The task is to find which of 11 films that contain indium has a surface energy of 1.08 J/m², within 0.03 J/m². The surface energy is calculated one candidate at a time with PET-OMat-S in UPET 0.3.1. The table below lists the mean nearest-neighbour distance for each candidate, as known from earlier calculations.

```
candidate         crystal structure   film  mean nearest-neighbour distance (Å)
GaIn2N3(11-20)                 P3m1  6.8 Å                               2.0143
In2SbP(11-20)                   R3m  6.6 Å                               2.6433
Al2InSb3(100)                 I-4m2  8.9 Å                               2.7222
Al2GaInN4(100)                  I-4  6.8 Å                               1.8714
In3NiPd(11-20)                 P3m1  8.9 Å                               2.6800
InTl(11-20)                    R-3m  5.2 Å                               3.3917
InAg3(100)                     C2/m  5.0 Å                               2.9188
AlInAsP(100)                 Pmn2_1  8.2 Å                               2.4334
Ga2InAs2P(11-20)               P3m1  8.2 Å                               2.4630
GaIn2P3(010)                   Imm2  6.1 Å                               2.4715
In2O3(0001)                    R-3c  4.8 Å                               2.0522
```

Among films that contain indium, a larger mean nearest-neighbour distance has mostly gone with a lower surface energy in earlier results. I used that to guide the choice. I started with GaIn2P3(010), which gives 0.67 J/m². The result is below the target. I therefore moved to a crystal with a smaller mean nearest-neighbour distance, namely In2O3(0001) (2.0522 Å), which gives 1.08 J/m². That is close enough to 1.08 J/m², so the search stops with this crystal.